**Finding the biaxial strain in the (001) plane at which BaTiO3 (cubic perovskite) reaches a target minimum direct gap**

The question: at which biaxial strain in the (001) plane does the minimum direct gap of BaTiO3 (cubic perovskite) reach 3.38 eV, within 0.01 eV? We answer it with B3LYP calculations in VASP. These calculations start from structures relaxed with PBE. Only -1.2, 0, +1.2 and +2.4 % can be used as settings.

First run: +2.4 %. Result: 3.33 eV. As the first run was made at an end of the range and fell short, there is just one direction left to explore. Trying 0 % gives 3.43 eV. A straight line through the last two runs reaches the target at about +1.2 %. The nearest available setting is +1.2 %. It gives 3.38 eV. That is close enough to 3.38 eV. We stop here.